Reaching a wanted volume per atom in La5AgPb3 (P6_3/mcm): a scan of the biaxial strain in the (10-10) plane

For La5AgPb3 (P6_3/mcm), the biaxial strain in the (10-10) plane is varied until the volume per atom reaches 33.4 Å³ within 0.1 Å³, with each run calculated by PBE in VASP. The choice is limited to 0, +0.8, +1.6 and +2.4 %, because runs were possible only at these settings.

Starting at 0 % gives a value of 32.7 Å³. Up to this point the value was too low. It is known that stretching a crystal usually gives it more volume, so the search moved to +1.6 % and obtained 33.4 Å³. This is within the tolerance, so the search ended after two runs.